Which of the crystals of space group I4/mmm reaches a chosen density

This section searches 10 crystals of space group I4/mmm for a density of 4.76 g/cm³, with a tolerance of 0.40 g/cm³. We compute the density of one candidate after another with PBE in VASP.

We know the mean atomic mass of all candidates in advance, as the table below shows.

| candidate | mean atomic mass (u) |
|---|---|
| BeS2 | 24.38 |
| AgPd2 | 106.90 |
| Ga2Cl | 58.30 |
| SbAs3 | 86.63 |
| Al2W3 | 121.10 |
| Pt2C | 134.06 |
| Sr | 87.62 |
| SbSe2 | 93.23 |
| Sb4O | 100.61 |
| BeTe | 68.31 |

Within crystals of space group I4/mmm, a crystal with a higher mean atomic mass mostly also has a higher density, according to earlier results. The choice of the next candidate rests on this.

1. We take AgPd2 first and obtain a density of 9.12 g/cm³.
2. We are above the target and move to SbAs3, whose mean atomic mass of 86.63 u is lower. This gives 6.56 g/cm³.
3. From a linear estimate through the last two points, the target requires a mean atomic mass near 72.38 u. The nearest remaining candidate is BeTe, at 68.31 u, which gives 5.89 g/cm³.
4. The last two results, joined by a straight line, point to a mean atomic mass of about 37.41 u. Of the candidates left, BeS2 (24.38 u) comes closest, and its calculation returns 2.50 g/cm³.
5. Drawing a straight line through the two latest results, we expect the target at a mean atomic mass of roughly 53.67 u. Ga2Cl, with 58.30 u, lies nearest among the rest. It yields 3.36 g/cm³.

This search does not reach its target of 4.76 g/cm³. After five runs, the results and the guiding rule confine the mean atomic mass of the wanted crystal to values between 58.30 u and 68.31 u, a range that no untried candidate occupies. The value nearest to it is 5.89 g/cm³, obtained for BeTe.